## A target electron affinity among single layers that contain selenium

Target: an electron affinity of 4.73 eV, within 0.06 eV, among 13 single layers that contain selenium. Each candidate is calculated in turn using HSE06@PBE in GPAW. All structures were relaxed with PBEsol before these calculations.

The band gap of each candidate, from earlier calculations, is listed below.

\begin{tabular}{lr}
\hline
candidate & band gap (eV) \\
\hline
Ga3Tl3Se4S2 & 1.973 \\
As4Se5S & 1.256 \\
Bi5SbSe9 & 1.202 \\
HgPSe2S & 2.322 \\
Zr3HfSe6S2 & 1.258 \\
Zr3PtSe8 & 0.970 \\
WMo3Se8 & 2.021 \\
HfSn3Se8 & 0.906 \\
BiSb3Se2S4 & 1.259 \\
Pb4Se3S & 1.689 \\
Ga3Se2S & 3.084 \\
AlIn2Se3 & 2.755 \\
HgBiSe2S & 1.324 \\
\hline
\end{tabular}

Among single layers that contain selenium, a larger band gap has mostly gone with a smaller electron affinity in earlier results. The choice follows this.

Candidate one is HgPSe2S: 3.98 eV.

As the value is below the target, Pb4Se3S is chosen next for its smaller band gap of 1.689 eV. It yields 2.92 eV.

Contrary to the rule of thumb, the result for Pb4Se3S moves away from the target, so the band gap is only a rough guide. The search continues. As the value is below the target, HfSn3Se8 is chosen next for its smaller band gap of 0.906 eV. It yields 5.56 eV.

A linear estimate from the last two results places the target near a band gap of 1.152 eV. The closest remaining candidate is Bi5SbSe9, at 1.202 eV, which gives 4.78 eV.

At 4.78 eV, Bi5SbSe9 reaches the target of 4.73 eV after four runs.